Crystals of space group P4/mmm that contain ruthenium: screening by elastic constant C13

The aim is an elastic constant C13 of 224.14 GPa, within 4.00 GPa, among 13 crystals of space group P4/mmm that contain ruthenium. Each candidate gets its own PET-OMAD-S calculation in UPET 0.3.1. Known formation energies of the candidates, taken from earlier calculations:

| candidate | formation energy (eV/atom) |
|---|---|
| AlGaRu2 | -0.47 |
| Ti2Al2RhRu3 | -0.78 |
| TaNbRu2 | -0.26 |
| Ti2TaNbRu4 | -0.49 |
| Ti2NbRu3 | -0.56 |
| TiRu2Mo | -0.27 |
| ZnRu2Si | -0.39 |
| Ta2NbRu3 | -0.27 |
| NbAl2Ru3 | -0.60 |
| ScHfRu2 | -0.69 |
| Ti2CuRu | -0.37 |
| TaNbRu6 | -0.16 |
| Ti5Ru4W | -0.59 |

Earlier results for crystals of space group P4/mmm that contain ruthenium show that those with a higher formation energy mostly have a higher elastic constant C13. This guides the choice among the candidates. Ti2Al2RhRu3 is calculated first and gives 122.81 GPa. Too low. Next is Ti2CuRu, which has a higher formation energy (-0.37 eV/atom), giving 126.89 GPa. The result lies below the target, so the search moves to a higher formation energy. TaNbRu6, at -0.16 eV/atom, gives 226.52 GPa. Found it. This crystal meets the tolerance after three runs.